Goal: a mean nearest-neighbour distance of 2.2358 Å for BaZrN2 (P4/nmm), within 0.0020 Å, by choosing the strain along [001] under uniaxial stress. Method: PBEsol, run in VASP. Only the settings -1.5, 0, +1.5 and +3 % are open to us.

The first run, at 0 %, gives 2.2201 Å. So far the value is too low. We know that stretching a crystal usually moves its atoms apart. The search therefore moves to +1.5 %. The result is 2.2359 Å.

The result is close enough to 2.2358 Å. The search is complete after two runs. To hit exactly 2.2358 Å, interpolation suggests a setting of about +1.49 %.